For GaS (R-3m), the number of layers is sought at which the ionisation energy equals 6.177 eV within 0.030 eV. All runs use r2SCAN+rVV10 in VASP. All structures were first relaxed with PBE+D3(BJ). The data cover the settings 1, 2, 3 and 4 layers and no others.

A first calculation at 4 layers returns 5.928 eV.

Too low a value at the very first setting, which lies at one end of the range, leaves settings on one side only. Of these, 2 layers is tried next and gives 6.194 eV.

Here the result is close enough to 6.177 eV to fall within the tolerance, which ends the search.